**Search over share of Ga replaced by Al for a chosen volume per atom of GaAs (wurtzite)**

PET-MAD-S 1.6 calculations in UPET 0.3.1 are used to find the share of Ga replaced by Al at which GaAs (wurtzite) has a volume per atom of 22.853 Å³, to within 0.005 Å³. Only the settings 0, 16.7, 50, 83.3 and 100 % are open for runs.

At 0 % the calculation gives 22.839 Å³. The first run used a setting at one end of the available range, and its value came out too low. Only settings on one side remain, so the next run uses 50 %. It gives 22.900 Å³.

Drawing a straight line through the last two results gives about 11 %. 16.7 % is the nearest setting and yields 22.851 Å³. That is near enough to 22.853 Å³, so the search ends after three runs.